## Finding the pressure that gives Si7Ge4C3 (Imm2) the wanted lattice parameter a

At which pressure does the lattice parameter a of Si7Ge4C3 (Imm2) reach 3.4263 Å, within 0.0080 Å? To answer this, we ran LDA calculations in CP2K. Runs exist for 0, 2.5, 5 and 10 GPa and for no other settings.

The search begins at 0 GPa, with a result of 3.4926 Å. The value so far is too high. Since pressure usually shortens the lattice parameters, the next setting to try is 5 GPa, which gives 3.4472 Å. Right direction, too small a step. A run further along, at 10 GPa, comes out at 3.4074 Å. The search ends without a match. The target of 3.4263 Å falls between the results for 5 GPa and 10 GPa, two neighbouring settings, and neither comes close enough. The nearest is 10 GPa at 3.4074 Å, and a linear estimate puts the target at about 7.6 GPa.